This search looked for a crystal among 11 crystals that contain antimony whose mean nearest-neighbour distance was 1.8849 Å to within 0.0300 Å. Each candidate was calculated separately with vdW-DF-C09 in SIESTA 5.4.2.

The table below gives the known mean atomic mass of each candidate.

```
candidate,mean atomic mass (u)
BiSb (R3m),165.4
Li3Sb (Fm-3m),35.6
Ba2CuSb2O6 (I4/mmm),61.6
GaBSbN (R3m),54.1
InSb3Te5Se (Pm),119.7
PdSb (NiAs type),114.1
GaInSbAs (Cm),95.3
Ga2InSb3 (R3),103.3
GaGe2SbSe5 (P3m1),81.3
AlB5Sb6 (Pm),67.6
In2SbP (P3m1),95.6
```

Among crystals that contain antimony, a higher mean atomic mass had mostly gone with a larger mean nearest-neighbour distance in earlier results, and the choice was guided by this.

1. The search began with InSb3Te5Se, whose mean nearest-neighbour distance came out as 2.9902 Å.
2. To bring the value down toward the target, GaBSbN was taken next for its lower mean atomic mass of 54.1 u. The result was 1.8649 Å.

With a result within the tolerance around the target of 1.8849 Å, this crystal was taken as the match after two runs.